To find which of 12 crystals that contain tin has a mean nearest-neighbour distance of 2.30 Å within 0.03 Å, I calculated the candidates one by one with r2SCAN in the unnamed code.

For all candidates, the mean atomic mass is known beforehand. The values are listed below.

```json
[
  {"candidate": "Si5GeSn2 (Cm)", "mean atomic mass (u)": 56},
  {"candidate": "SnN (rock salt)", "mean atomic mass (u)": 66},
  {"candidate": "TiSnO3 (P2_1/m)", "mean atomic mass (u)": 43},
  {"candidate": "ZrHf2SnPb4O12 (Amm2)", "mean atomic mass (u)": 79},
  {"candidate": "Fe3Mo3Sn2 (P-6m2)", "mean atomic mass (u)": 87},
  {"candidate": "Zr3SnPb2O9 (P-3m1)", "mean atomic mass (u)": 63},
  {"candidate": "Si3Ge3Sn2 (P3m1)", "mean atomic mass (u)": 67},
  {"candidate": "TiPtSn (half-Heusler)", "mean atomic mass (u)": 121},
  {"candidate": "Ti5SnN6 (C2/m)", "mean atomic mass (u)": 37},
  {"candidate": "GeSnC6 (P-42m)", "mean atomic mass (u)": 33},
  {"candidate": "Cr6GeSn (P-6m2)", "mean atomic mass (u)": 63},
  {"candidate": "GeSnN2 (R-3m)", "mean atomic mass (u)": 55}
]
```

For crystals that contain tin, earlier calculations show that the mean nearest-neighbour distance mostly rises with the mean atomic mass: a higher mean atomic mass usually comes with a larger mean nearest-neighbour distance. This guided my choice.

1. The mean nearest-neighbour distance of Si5GeSn2, the first candidate, is 2.45 Å.
2. To bring the result down, I turned to Ti5SnN6, which has a lower mean atomic mass of 37 u. Its result is 2.12 Å.
3. Linearly, the last two results suggest a mean atomic mass of roughly 47 u. The nearest remaining candidate, TiSnO3 (43 u), gives 1.89 Å.
4. The result for TiSnO3 moved away from the target, contrary to the rule of thumb, so the mean atomic mass is clearly not the only factor. I continued the search from here. Since the result falls short of the target, the next candidate has a higher mean atomic mass. I took GeSnN2 (55 u) and obtained 2.30 Å.

That is within the tolerance of the target, and I stopped the search at this crystal.